Among 12 crystals that contain gallium, the task is to find a crystal whose formation energy is -0.443 eV/atom to within 0.040 eV/atom. The formation energy is calculated with PET-OMAD-S, in UPET, candidate by candidate. Below is the volume per atom of each candidate, taken from earlier calculations.

```
candidate           volume per atom (Å³)
ScGaN2 (P-4m2)                    12.770
Al6GaBN8 (Pm)                      9.999
AlGa5N6 (Cm)                      11.228
Ti4AlGaC2 (P-3m1)                 13.475
Ga5InSb2As4 (Pm)                  25.465
Ga2InBiAs2 (P3m1)                 27.412
AlGa4Sb5 (Imm2)                   28.634
Ga6InSb7 (R3m)                    29.366
Al3Ga3InP7 (Cm)                   20.945
ScAlGa4N6 (P3m1)                  11.682
AlGa2AsPN (C222_1)                17.066
GaInP2 (Cm)                       22.631
```

Earlier results for crystals that contain gallium show that those with a larger volume per atom mostly have a higher formation energy, which guides the choice.

Starting with Ga6InSb7, the calculated formation energy is -0.108 eV/atom. Too high, so the search moves to a smaller volume per atom and takes GaInP2, with 22.631 Å³. The result is -0.291 eV/atom. Drawing a straight line through the last two points gives a volume per atom of roughly 17.037 Å³. Nearest among the rest is AlGa2AsPN (17.066 Å³), yielding -0.463 eV/atom. That matches the target of -0.443 eV/atom within the tolerance, so this is the crystal looked for, found after three runs.